Pressure required for a specified volume per atom in ZrTiSi2 (Pmm2)

At which pressure does the volume per atom of ZrTiSi2 (Pmm2) come to 16.041 Å³, within 0.060 Å³? Calculations with r2SCAN in VASP answer this. Calculations can be carried out for 0, 3, 6 and 9 GPa only, and at no other setting.

The first run, at 0 GPa, gives 16.497 Å³. The current value is too high. Since pressure lowers the volume per atom, the next run uses 3 GPa. It gives 16.081 Å³. The target of 16.041 Å³ is met within tolerance, and the search stops here.